The Fermi velocity of ScCu2 (I4/mmm) is to be brought to 5.00 ×10⁵ m/s, within 0.01 ×10⁵ m/s. The required biaxial strain in the (001) plane is found by runs with PBE+rVV10L, done in VASP 6.6.1. Available settings: -1.6, -0.8, 0, +0.8 and +1.6 %. No other settings can be run.

The search is started at 0 %. The result is 4.96 ×10⁵ m/s. This is too low. From one run, the direction is not known. So a second run is made at +0.8 %. It gives 5.00 ×10⁵ m/s. At +0.8 %, 5.00 ×10⁵ m/s is obtained. This meets the target of 5.00 ×10⁵ m/s. In all, two runs were made.